The search seeks, among 15 crystals that contain oxygen, one with a mean nearest-neighbour distance of 2.34 Å to within 0.03 Å, calculating each candidate in turn with PBE+D3(BJ) in GPAW 26.7.0.

The mean atomic mass of each candidate is already known:

```
candidate	structure	mean atomic mass (u)
MgCdH4O4	C2/m	20
Bi2S2O	P4/nmm	100
ZnSnO2	Pm	54
Si2CO2	I-4m2	20
MgZn2CdO4	Amm2	41
VOF	Pmmn	29
YAlO3	P3m1	33
SiGe3C2O4	C2	33
MgGeO3	P4mm	29
Sb2Se2O	P4/nmm	83
RbKSn2O3	R-3m	59
ZrHfO4	P-3m1	56
FeCoO4	P2/m	30
Li2Mg2Pb2O5	P-3m1	51
AlInO3	P6_3/mmc	38
```

The choice is guided by earlier results for crystals that contain oxygen, in which the mean nearest-neighbour distance is mostly larger where the mean atomic mass is higher.

1. The first candidate, FeCoO4, gives a mean nearest-neighbour distance of 1.88 Å.
2. To raise the result, RbKSn2O3, with a higher mean atomic mass of 59 u, is calculated next: 2.33 Å.

This crystal meets the criterion, and the search concludes after two runs.